This section searches 13 films that contain oxygen for an ionisation energy of 6.78 eV ± 0.10 eV. Calculations use PBEsol in VASP 6.6.1, one candidate at a time. Table: band gap per candidate, from earlier calculations.

```
candidate      crystal structure                    film  band gap (eV)
Mg3Cd2O5(010)               Immm                   8.9 Å           1.62
Na2PbO2(010)          P2_12_12_1                   6.8 Å           1.46
Si2SeO3(0001)                  –  7 Å, Se at the surface           2.34
NaNO2(100)                  Imm2                   8.9 Å           2.20
Sr2InPO6(110)              Fm-3m                   5.4 Å           1.96
Na3VO4(100)                I-42m                   5.0 Å           2.81
Ag2O(111)                  Pn-3m                   8.1 Å           0.56
NbAlO4(100)                 C2/m                  11.6 Å           3.33
GaHO2(010)                  Pnma                   6.0 Å           2.95
Y2O3(001)                P-42_1c                   5.9 Å           2.49
HfZnO3(11-20)                R3c                  10.6 Å           2.89
GeO2(0001)                P3_221                   9.5 Å           3.51
SnO2(001)                 rutile                   8.0 Å           0.54
```

Among films that contain oxygen, a larger band gap has mostly gone with a higher ionisation energy in earlier results, and the search uses this. For NbAlO4(100), the first candidate, the calculation gives 7.72 eV. Above target. A candidate with a smaller band gap is taken: HfZnO3(11-20), band gap = 2.89 eV, giving 6.77 eV. This crystal fits the search, which ends after two runs.